The strain along [100] under uniaxial stress that brings the uniaxial stress of Mg3ZnO4 (Imm2) to 0.683 GPa ± 0.200 GPa is sought, using PBEsol in SIESTA. The available settings are limited to -2, -1, +1 and +2 %. No other values can be run.

The search begins at +2 %, with a result of 1.540 GPa. The current value is too high, and more stretching needs more tensile stress. The search therefore moves to +1 %. The result there is 0.802 GPa. This is close enough to 0.683 GPa. The search is complete.